This entry follows a search among 14 crystals that contain potassium for a formation energy of -0.99 eV/atom, to within 0.07 eV/atom. Each candidate was calculated in turn with SevenNet-0 in SevenNet.

The volume per atom of each candidate is known from earlier calculations and listed below.

| candidate | volume per atom (Å³) |
|---|---|
| K2ReI3Cl3 (Fmm2) | 35.931 |
| KYCuO3 (Imm2) | 13.874 |
| K2IBr (P4/mmm) | 36.759 |
| RbKSn2O3 (R-3m) | 23.386 |
| KLaTi2O6 (P4/mmm) | 12.226 |
| KLiBi2O6 (R3m) | 15.660 |
| K2AgBi (Cmcm) | 36.638 |
| KNbSe3 (R3m) | 28.280 |
| KNbS3 (R3m) | 24.781 |
| K3TaNb2O9 (Cm) | 13.474 |
| KLiTa2O6 (R32) | 12.389 |
| KIF2 (R-3m) | 24.301 |
| KNbO3 (R3m) | 13.662 |
| KNaGa2O4 (P-1) | 11.846 |

The choice is guided by earlier results for crystals that contain potassium. In these, crystals with a larger volume per atom mostly also have a higher formation energy.

First in line is RbKSn2O3. Its formation energy is -1.47 eV/atom. Below the target, so the search turns to a larger volume per atom. For KNbSe3, with a volume per atom of 28.280 Å³, the result is -0.80 eV/atom. The last two results, joined by a straight line, suggest a volume per atom of about 26.892 Å³. The nearest candidate still available is KNbS3 at 24.781 Å³. It gives -0.97 eV/atom. That settles it. This crystal is the one looked for, after three runs in total.